Among 15 crystals that contain antimony, a crystal with a maximum zone-centre phonon frequency without LO shift of 197 cm⁻¹ within 20 cm⁻¹ is sought. The candidates are calculated one after another with PBEsol in the unnamed plane-wave code.

The following table gives the mean atomic mass of every candidate, which is known in advance.

```
candidate    structure  mean atomic mass (u)
InSb              Pa-3                   118
Sb2O3            P-3m1                    58
GaIn5SbP5         Pmm2                    77
GaIn3Sb4          Amm2                   113
AlInBSb3            Cm                    86
Zr2TaSbN4        P-6m2                    68
InAg4Sn2Sb      I4/mmm                   113
Ga3BSb3N            Cm                    75
GaInSbN           P3m1                    80
InCu2Sb          P-6m2                    91
Ga2InSb2P         P3m1                    88
AlIn5Sb4As2         Cm                   103
Na3SbSe4         I-43m                    63
PtSb         NiAs type                   158
Ga6SbAs5          P3m1                    76
```

In earlier results for crystals that contain antimony, crystals with a higher mean atomic mass were mostly found to have a lower maximum zone-centre phonon frequency without LO shift, and this was taken into account in choosing the next candidate. The first candidate is Ga6SbAs5, for which a maximum zone-centre phonon frequency without LO shift of 266 cm⁻¹ is obtained. To lower the result, a crystal with a higher mean atomic mass is selected: Ga2InSb2P (88 u). Its calculation yields 334 cm⁻¹. The result for Ga2InSb2P moved away from the target, contrary to the rule of thumb, so the mean atomic mass alone does not decide the outcome. The search is nevertheless continued. To lower the result, a crystal with a higher mean atomic mass is selected: AlIn5Sb4As2 (103 u). Its calculation yields 301 cm⁻¹. A linear estimate from the two most recent results suggests a mean atomic mass of roughly 150 u. The closest candidate left is PtSb, at 158 u, which yields 188 cm⁻¹. This crystal meets the target within the tolerance and is thus the one being looked for.